Of 12 crystals that contain aluminium, I want the one whose Young's modulus is 46.60 GPa, within 4.00 GPa. Calculations with LDA in CP2K are done for one candidate at a time.

Earlier calculations already give the mean nearest-neighbour distance for every candidate. These values are collected in the following table.

| candidate | mean nearest-neighbour distance (Å) |
|---|---|
| AlGaBiAs (I2_12_12_1) | 2.52 |
| GaAlP2 (P-4m2) | 2.35 |
| Al4As3P (R3m) | 2.40 |
| Al3GaSb2As2 (Pm) | 2.49 |
| YAlO3 (cubic perovskite) | 1.97 |
| Al3BAs2P2 (Fmm2) | 2.16 |
| Al2SeS (P-3m1) | 2.36 |
| ScAlSb2O6 (R3m) | 1.95 |
| Al4SbAs3 (Pm-3m) | 2.67 |
| AlCd (R-3m) | 2.93 |
| GaAlSb2 (P3m1) | 2.63 |
| Al4AsP3 (I-42m) | 2.36 |

Among crystals that contain aluminium, the mean nearest-neighbour distance and the Young's modulus have mostly moved in opposite directions in earlier results: where the mean nearest-neighbour distance is larger, the Young's modulus is usually lower. The search uses this as a guide.

Starting with Al3BAs2P2, the Young's modulus is 143.97 GPa. That is too high, so the next candidate should have a larger mean nearest-neighbour distance: Al3GaSb2As2, with 2.49 Å. It gives 91.52 GPa. The last two results, on a straight line, call for a mean nearest-neighbour distance near 2.77 Å. Al4SbAs3 comes closest with 2.67 Å and gives 57.85 GPa. Since the value is too high, a larger mean nearest-neighbour distance is needed. AlCd has 2.93 Å and gives 44.75 GPa. That matches the target of 46.60 GPa, and the search stops after four runs.